For CdTe (wurtzite) I wanted the biaxial strain in the (11-20) plane at which the density reaches 5.66 g/cm³, within 0.01 g/cm³. I searched for it with PBEsol calculations in the unnamed code. Runs can be done at 0, +1, +2 and +3 % and at no other setting.

I began with a run at +2 % and got 5.71 g/cm³. The current value is too high. Stretching a crystal usually lowers its density, so I chose +3 % as the next setting. It gave 5.65 g/cm³. Since this lies within the tolerance, no further runs were needed. The search took two runs in total.